The aim here is to find the biaxial strain in the (0001) plane at which InAlN2 (R3m) has a volume per atom of 12.689 Å³, give or take 0.020 Å³, using calculations with PBEsol in VASP 6.6.1. Any answer has to come from a short list, since runs are available at -1, -0.5, 0, +0.5 and +1 % and nowhere in between.

Starting at 0 %, we obtain 12.892 Å³.

At this point the value is too high. It is well established that stretching a crystal usually gives it more volume, so -1 % is the sensible next step. It gives 12.701 Å³. Close enough to the target of 12.689 Å³, that result ends the search.